For Sc5GaN6 (Amm2), the biaxial strain in the (001) plane is varied until the volume per atom comes within 0.009 Å³ of 12.715 Å³. All runs use PBEsol in VASP 6.6.1. Only -1.5, -1, -0.5 and 0 % can be used as settings.

The search starts at 0 %. The result there is 12.838 Å³.

A value that is too high calls for a change of setting. It is known that stretching a crystal usually gives it more volume. This points to -1 %. With -1 %, the value is 12.716 Å³.

The result meets the target within the tolerance. No further runs are needed.